Calculations with PBE in VASP are used to find the biaxial strain in the (001) plane at which the band gap of PbSe (rock salt) comes to 0.39 eV, within 0.01 eV. The available runs cover -1.6, -0.8, 0, +0.8 and +1.6 % and nothing in between.

The search opens at 0 %, where the result is 0.44 eV. To see which way the value moves after a first result that is too high, we add a run at −1.6 % and obtain 0.34 eV. A linear estimate from the last two results points to about −0.80 %. We run the nearest available setting, −0.8 %, and get 0.39 eV. This result falls inside the tolerance, and the search stops here.